This search looked for a crystal among 10 crystals of space group R3 whose elastic constant C11 came to 228.40 GPa within 5.00 GPa, calculating each candidate in turn with SevenNet-0 in SevenNet. The mean nearest-neighbour distance of each candidate was known from earlier calculations and is listed in the table below.

<table>
<tr><th>candidate</th><th>mean nearest-neighbour distance (Å)</th></tr>
<tr><td>LaLu2AlO6</td><td>2.063</td></tr>
<tr><td>Ti2FeNiO6</td><td>1.924</td></tr>
<tr><td>Sc2GaInSe6</td><td>2.656</td></tr>
<tr><td>Pd4Si3Ge</td><td>2.483</td></tr>
<tr><td>Li2TaPO6</td><td>1.803</td></tr>
<tr><td>NaNb2AgO6</td><td>2.016</td></tr>
<tr><td>GaBi3O6</td><td>2.137</td></tr>
<tr><td>Sc2SnPbO6</td><td>2.117</td></tr>
<tr><td>TaNbMoP3</td><td>2.514</td></tr>
<tr><td>Li2TaSbO6</td><td>1.984</td></tr>
</table>

The choice of candidates followed earlier results for crystals of space group R3, in which a larger mean nearest-neighbour distance mostly came with a lower elastic constant C11. The search started with Sc2GaInSe6, for which the result was 82.68 GPa. The value lay below the target. LaLu2AlO6, with a smaller mean nearest-neighbour distance of 2.063 Å, was calculated next and gave 256.43 GPa. A straight line through the last two results put the target at a mean nearest-neighbour distance of about 2.159 Å. Of the remaining candidates, GaBi3O6 (2.137 Å) came nearest and gave 143.66 GPa. The linear estimate from the last two results pointed to a mean nearest-neighbour distance of about 2.081 Å, and Sc2SnPbO6, whose mean nearest-neighbour distance was 2.117 Å, came closest of the remaining crystals. It gave 225.74 GPa. This crystal was the one sought, and no further candidates were examined.